Candidates among crystals that contain zinc with a prescribed band gap

Which of 11 crystals that contain zinc has a band gap of 1.974 eV, within 0.090 eV? The band gap is calculated for one candidate at a time, with r2SCAN+D4 in VASP. All calculations were performed on structures previously relaxed with PBE. The following table gives the known mean atomic mass of each candidate.

```
candidate   structure  mean atomic mass (u)
ZnCu4            I4/m                  63.9
MgZnO2         Pmn2_1                  30.4
ZnCdO2          P-4m2                  52.4
Zn4Hg4SeS7       P3m1                  85.5
MgZn6O7          Imm2                  37.8
Zn6Te3Se2S       P31m                  80.4
Zn7Se5S2          R3m                  65.5
Mg3Zn5O8           Pm                  33.0
ZnHgC2O6          R-3                  38.6
MgZnO2           P3m1                  30.4
SrZn2Sb2        P-3m1                  92.4
```

In the earlier results for crystals that contain zinc, the band gap was mostly smaller for crystals whose mean atomic mass is higher. This trend guided the order in which candidates were examined. The search begins with ZnCdO2, which gives 0.355 eV. Since the value is too low, a candidate with a lower mean atomic mass is chosen. MgZnO2 (Pmn2_1) (30.4 u) gives 2.283 eV. A straight line through the last two results puts the target at a mean atomic mass of about 33.9 u. Of the remaining candidates, Mg3Zn5O8 comes closest (33.0 u), and it gives 1.990 eV. The target of 1.974 eV is matched within the tolerance by this crystal, and the search was closed after three runs.